Which of 12 films that contain boron has a net spin moment per atom of 0.547 μB, within 0.040 μB? The net spin moment per atom is calculated for one candidate at a time, with PBEsol in VASP 6.6.1.

Below, the density of states near the Fermi level of each candidate is given as found in earlier calculations.

| candidate | crystal structure | film | DOS within 0.2 eV of the Fermi level (states/eV per atom) |
|---|---|---|---|
| Ga2Fe3B10(010) | – | 8 Å, Ga at the surface | 0.3 |
| Co10B3C2(101) | – | 8 Å, C at the surface | 1.2 |
| Ga2Fe5B3(001) | – | 7 Å, Ga at the surface | 0.7 |
| Co3B(010) | Pnma | 9.8 Å | 1.2 |
| CrFeB2(010) | Pmc2_1 | 8.1 Å | 0.7 |
| Mn2Al3B10(10-11) | – | 10 Å, Mn at the surface | 0.3 |
| Cr3W2B10(11-20) | – | 7 Å, W at the surface | 0.7 |
| FeCo2NiB4(010) | – | 8 Å, Ni at the surface | 0.7 |
| MnCoB2(100) | Pmn2_1 | 4.5 Å | 0.6 |
| Fe4B3(001) | C2/c | 11.1 Å | 0.7 |
| Fe2B(101) | I4/mcm | 4.8 Å | 0.8 |
| FeCoB(010) | Ima2 | 10.0 Å | 0.9 |

Within films that contain boron, those with a higher density of states near the Fermi level have mostly shown a larger net spin moment per atom in earlier results, and this guides the search. The search begins with Fe2B(101). Its net spin moment per atom is 1.361 μB. To bring the value down, the search moves to a lower density of states near the Fermi level. With 0.3 states/eV per atom, Ga2Fe3B10(010) is chosen, and it gives 0.094 μB. A linear estimate based on the last two results points to a density of states near the Fermi level of about 0.5 states/eV per atom, and MnCoB2(100), the nearest remaining candidate at 0.6 states/eV per atom, yields 0.565 μB. This crystal is the one that was looked for, and the search ends here.